**Search for a specified density among crystals of space group Pmmm**

This memo describes a search among 9 crystals of space group Pmmm for one with a density of 6.01 g/cm³, within 0.50 g/cm³. Candidates are calculated one by one with PBE in SIESTA. For all candidates, the mean atomic mass is available in advance, as given in the following table.

| candidate | mean atomic mass (u) |
|---|---|
| Sn2BrNF4 | 50.9 |
| AgAu7 | 185.8 |
| Ba2FeSnO6 | 54.5 |
| MnNiPtRu | 102.4 |
| AgPt | 151.5 |
| KAlAgF5 | 33.6 |
| CsNaCd8Sb6 | 111.6 |
| TiIrO4 | 50.7 |
| Ti2TaAl3 | 59.6 |

Within crystals of space group Pmmm, earlier results show a higher density for most of those with a higher mean atomic mass. This serves as a guide in choosing among the candidates. The first candidate is MnNiPtRu, whose density comes out as 12.84 g/cm³. With the result too high, a candidate with a lower mean atomic mass is selected, namely KAlAgF5 at 33.6 u. It yields 3.56 g/cm³. A straight line through the last two results puts the target at a mean atomic mass of about 51.8 u. Of the remaining candidates, Sn2BrNF4 comes nearest (50.9 u), and it gives 3.77 g/cm³. To raise the result, the next crystal has a higher mean atomic mass: Ti2TaAl3, at 59.6 u. Its calculation gives 6.00 g/cm³. This is the crystal in question, and no further candidates are examined.